**Searching crystals of four elements for a crystal with a target volume per atom**

Goal: a volume per atom of 28.66 Å³ (tolerance 0.70 Å³) among 11 crystals of four elements. Method: r2SCAN+rVV10 in VASP 6.6.1, one candidate per run.

The table below lists the mean atomic mass of each candidate, which was already known.

```
candidate	structure	mean atomic mass (u)
NbWTeSe3	P3m1	106.9
HfPtSe2S2	P2/m	99.3
SnPbSeS	P-6m2	109.2
Ge5Sn3Se4S4	Pm	72.7
Zr2Sn2SeS7	P3m1	60.3
YScAlN3	P3m1	33.8
ZrHfTi2O8	P422	41.1
AlGaSbN	P3m1	58.1
MgScNO	P4/mmm	24.8
InSbTe2S	R3m	104.8
GaB5P3N3	Amm2	21.6
```

I guide the choice by a trend seen in earlier results for crystals of four elements: those with a higher mean atomic mass mostly have a larger volume per atom.

I started with SnPbSeS and obtained 35.56 Å³.

To bring the value down, I picked Ge5Sn3Se4S4, with a lower mean atomic mass (72.7 u), and got 23.70 Å³.

To bring the value up, I picked InSbTe2S, with a higher mean atomic mass (104.8 u), and got 29.11 Å³.

This is the crystal the search was meant to find, and no further candidates need checking.